# The mean nearest-neighbour distance as a criterion for choosing among crystals that contain niobium

There are 13 crystals that contain niobium to choose from. We look for one with a mean nearest-neighbour distance of 2.3712 Å, within 0.0200 Å, calculating one candidate at a time with optB88-vdW in CP2K.

The mean atomic mass of every candidate is already known. The table lists it.

| candidate | mean atomic mass (u) |
|---|---|
| NbP (WC type) | 62 |
| TaNbMo2Se8 (Pmm2) | 91 |
| TaNb2ReS8 (P2/m) | 67 |
| NbMo3Se3S5 (P3m1) | 65 |
| TiNbMoN3 (Amm2) | 46 |
| Ta2NbW3 (Cmm2) | 168 |
| HfNbSiC (R3m) | 78 |
| TiNb2N3 (P-3m1) | 46 |
| Zr2NbCN2 (Imm2) | 53 |
| TaNb2N3 (R32) | 68 |
| NbMoS4 (P-6m2) | 53 |
| ZrNbSiC (R3m) | 56 |
| NaNb4O5F (P4/mmm) | 45 |

The choice is guided by a trend seen in earlier results for crystals that contain niobium. In these, the mean nearest-neighbour distance is mostly larger where the mean atomic mass is higher.

The search starts with NaNb4O5F. The result is 2.1665 Å.

The result falls short of the target. We therefore turn to HfNbSiC, whose mean atomic mass of 78 u is higher. Its value is 2.3653 Å.

This lies within the tolerance. This crystal is the one that was sought.